Search for the thickness of a film with (11-20) faces at which Mg2ZnHgTe4 (R3m) reaches a set band gap

At which thickness of a film with (11-20) faces does the band gap of Mg2ZnHgTe4 (R3m) come to 2.138 eV, within 0.040 eV? I settle this with PBE calculations in VASP 6.6.1. The set of settings I can compute is fixed to 4.6, 6.9, 9.1 and 11.4 Å, and no other setting can be checked.

The first run, at 11.4 Å, gives 1.357 eV.

I began at the extreme setting of the range. That result fell short of the target, which leaves only the settings on one side. With 6.9 Å I get 1.585 eV.

The last step went the right way, but not far enough. I go on to 4.6 Å and obtain 2.118 eV.

With this the target is met, and I close the search after three runs.